The question is which of 10 zirconium-doped crystals that contain oxygen has a change in volume per atom of 1.90 %, within 0.20 %. The change in volume per atom is calculated for one candidate at a time with PET-OMat-S+D3(BJ) in UPET 0.3.1.

The table below lists the distance to the site's neighbours for each candidate, taken from earlier calculations.

| candidate | crystal structure | defect | mean distance to neighbours (Å) |
|---|---|---|---|
| LuYO3 | P3m1 | Zr-doped, cell of 30 atoms | 2.2079 |
| LiNbO3 | R-3 | Zr-doped, cell of 40 atoms | 2.1079 |
| Ga2O3 | C2/m | Zr-doped, cell of 30 atoms | 1.9597 |
| TiSiO4 | Pnc2 | Zr-doped, cell of 24 atoms | 2.0819 |
| La2O3 | P-3m1 | Zr-doped, cell of 30 atoms | 2.2556 |
| ScIn3O6 | R3 | Zr-doped, cell of 40 atoms | 2.1286 |
| Sr3Ti2O7 | I4/mmm | Zr-doped, cell of 48 atoms | 2.0565 |
| Hf3TiO8 | I-42m | Zr-doped, cell of 24 atoms | 2.0574 |
| LuScTa2O8 | P2 | Zr-doped, cell of 24 atoms | 2.1136 |
| ScAl3O6 | R3 | Zr-doped, cell of 40 atoms | 2.1155 |

Earlier results for zirconium-doped crystals that contain oxygen show that those with a larger distance to the site's neighbours mostly have a smaller change in volume per atom, which helps guide the choice of the next candidate. For the first candidate, Zr-doped La2O3, the calculated change in volume per atom is −2.66 %. The value falls short, so the next choice is Zr-doped Sr3Ti2O7, whose distance to the site's neighbours of 2.0565 Å is smaller. Its result is 1.94 %. This crystal fits the requirement, so no further candidates need to be checked.